This search looks for the share of In replaced by Al that gives InSb (zinc blende) a band gap of 0.49 eV ± 0.07 eV. The runs are made with r2SCAN in VASP. The available settings are limited to 0, 25, 50, 75 and 100 %.

The search begins at 0 %, which gives 0.00 eV. The first run used an end setting. Its result is too low. So the remaining candidates all lie on one side. The run at 25 % comes next. It yields 0.51 eV. This meets the target of 0.49 eV. The search took two runs. Interpolated between the runs, the setting for exactly 0.49 eV is about 24.0 %.